The aim is to find which of 12 crystals that contain hafnium has a Debye temperature of 421.30 K, within 8.00 K. The Debye temperature is calculated for one candidate at a time, with SevenNet-0 in SevenNet.

The candidates are listed below together with their volume per atom. Each value is taken from earlier calculations.

| candidate | volume per atom (Å³) |
|---|---|
| Hf3NbO8 (Pmm2) | 11.223 |
| Hf2SN2 (P-3m1) | 14.339 |
| Y3ScZrHfO10 (Cm) | 15.431 |
| Sr4Hf3NbO12 (P-1) | 13.848 |
| BaSrHfNbO6 (Pmmm) | 14.264 |
| ZrHf2N2 (R3m) | 14.213 |
| Zr2HfTi3N6 (P3m1) | 10.863 |
| HfWC (P3m1) | 14.350 |
| Zr3HfN4 (C2/m) | 12.152 |
| Hf6TiC7 (R-3m) | 12.252 |
| Zr3Hf2NbZn6 (Cmm2) | 18.455 |
| ZrHfGe2O8 (Cm) | 13.319 |

For crystals that contain hafnium, earlier results link volume per atom and Debye temperature. Those with a larger volume per atom mostly have a lower Debye temperature. This relation guides the choice. The first candidate, Hf6TiC7, gives 510.80 K. Since the result lies above the target, a crystal with a larger volume per atom is taken next: Sr4Hf3NbO12, at 13.848 Å³, which gives 427.60 K. The target was 421.30 K, and this result lies within the tolerance. This crystal is therefore the one that was sought.